A search among crystals of four elements for a prescribed formation energy

Among 13 crystals of four elements, we seek one with a formation energy of -3.13 eV/atom to within 0.08 eV/atom, calculating the formation energy with SevenNet-0 in SevenNet for one candidate at a time.

The mean nearest-neighbour distance of each candidate, known from earlier calculations, is listed below.

```
candidate	mean nearest-neighbour distance (Å)
Mg2ZnCd3O6 (Cm)	2.0533
ScAlGa2O6 (P1)	1.8711
LaYGa2O6 (P-3m1)	2.0190
Zn3In2GeO8 (Cm)	1.9764
ZrRu2Pb3O9 (Cmmm)	2.1133
InSbOF5 (C2/m)	1.9996
HfTiCN (P4/mmm)	2.2173
Mg6BiSbAs2 (Fmm2)	2.7364
KGaSO (Pmm2)	2.1964
LuScAl2O6 (P2_1/c)	1.8503
TiZnCu2Se4 (I-42m)	2.4436
Ba2NbBiO6 (Amm2)	2.1557
YAlGaN3 (P2_1)	1.9711
```

In the case of crystals of four elements, earlier work shows that a larger mean nearest-neighbour distance is largely associated with a higher formation energy, and the search is steered accordingly.

For the first candidate, InSbOF5, the calculated formation energy is -2.12 eV/atom. With the value too high, a smaller mean nearest-neighbour distance is sought, and LuScAl2O6 (1.8503 Å) is selected. It returns -3.16 eV/atom. The target is reproduced within the tolerance, and this crystal is accordingly selected.